TaSi (P6_3/mmc): locating a target volume per atom as a function of pressure

The pressure required for the volume per atom of TaSi (P6_3/mmc) to reach 20.486 Å³, within a tolerance of 0.030 Å³, is located by a series of r2SCAN runs in VASP. Runs could be performed at 0, 1.5, 3 and 4.5 GPa only.

The search is started at 0 GPa, where 20.701 Å³ is obtained. Because pressure lowers the volume per atom and the current value was too high, 1.5 GPa was chosen for the next run, giving 20.465 Å³. The target of 20.486 Å³ is thus met within the tolerance, and no further runs were required.